At which biaxial strain in the (001) plane does the minimum direct gap of Al3InN4 (Pm) come to 2.202 eV, to within 0.007 eV? We answer this question with optB88-vdW calculations in Quantum ESPRESSO 7.5. It should be mentioned that the crystal structures had been relaxed with PBEsol before these values were calculated. Only the settings 0, +1, +2 and +3 % may be used for runs. Intermediate values are not accessible.

Starting at 0 %, we obtain 2.234 eV. The first run was made at the extreme setting, and the value obtained is too high. Only settings on one side remain, so +1 % is taken next. It gives 2.200 eV. The result therefore meets the target within the tolerance. In total, two runs were needed.